## Search for the share of Zr replaced by W that gives ZrSi (Pnma) the wanted lattice parameter a

The aim is to find the share of Zr replaced by W at which ZrSi (Pnma) has a lattice parameter a of 6.9357 Å (within 0.0100 Å), using PBEsol calculations carried out with GPAW. Only the settings 0, 6.25, 12.5 and 25 % were accessible in the calculations.

The search begins at 25 %, where the result is 6.7116 Å.

At the outermost setting the value already fell short of the target, which leaves settings on one side only. Of these, 12.5 % is run next, with a result of 6.8369 Å.

From a straight line through the two most recent results, the target should be met at roughly 2.6 %. At 0 %, the nearest available setting, the result is 6.9424 Å.

The result meets the target of 6.9357 Å within the tolerance, which ends the search.